## Selecting from crystals of space group P3m1 that contain carbon by mean nearest-neighbour distance

Among 11 crystals of space group P3m1 that contain carbon, we look for a mean nearest-neighbour distance of 2.286 Å within 0.009 Å, computing each candidate with r2SCAN+rVV10 in VASP 6.6.1. The candidates and their known mean atomic mass are:

```
candidate    mean atomic mass (u)
Ge2Sn3Pb3C4                    98
ZrTa3Al2C2                     89
HfTiC2                         63
TaSnPbC                       130
Ge5SnC2                        63
Si3Ge2PbC2                     58
TaSi3Ge2C2                     54
TiSiC2                         25
Si4Ge3Sn2C3                    50
ZrHf2C2N                       81
Si4Ge3Pb2C3                    65
```

Earlier results for crystals of space group P3m1 that contain carbon show that those with a higher mean atomic mass mostly have a larger mean nearest-neighbour distance. This guides the choice of the next candidate.

We start with Ge5SnC2. The calculation gives 2.194 Å.

This is too low, so we take a crystal with a higher mean atomic mass next: ZrTa3Al2C2, whose mean atomic mass is 89 u. It gives 2.360 Å.

A linear estimate from the last two results places the target near a mean atomic mass of 77 u. We take ZrHf2C2N, the closest remaining candidate at 81 u, and obtain 2.286 Å.

The value meets the target of 2.286 Å within the tolerance, so this crystal is the one we want.